We determine the pressure at which the density of Na2O (antifluorite) reaches 2.52 g/cm³, within 0.02 g/cm³, using rev-vdW-DF2 calculations in CP2K. Calculations are available only at 0, 2.5, 5 and 7.5 GPa.

The calculation at 0 GPa, the starting point, gives 2.42 g/cm³.

The value so far is too low. Since pressure raises the density, the next run used 2.5 GPa, which gave 2.53 g/cm³.

With this, the search for 2.52 g/cm³ is complete after two runs.

Exactly 2.52 g/cm³ would follow at about 2.27 GPa, by interpolation between the runs.